## Finding the strain along [100] under uniaxial stress at which ZrO2 (Pca2_1) reaches a target transverse strain

The transverse strain of ZrO2 (Pca2_1) depends on the strain along [100] under uniaxial stress. Using MACE-MPA-0 in MACE 0.3.16, we search for the setting that brings it to 0.6 %, within 0.1 %. Calculations can be carried out only at the following settings: -2.4, -1.2, +1.2 and +2.4 %.

Starting at −1.2 %, the value comes out as 0.3 %.
The value obtained so far is too low. Since a crystal that is stretched in one direction usually shrinks across it, the next run uses −2.4 %, which gives 0.6 %.
The result falls within the tolerance, and the search stops after two runs.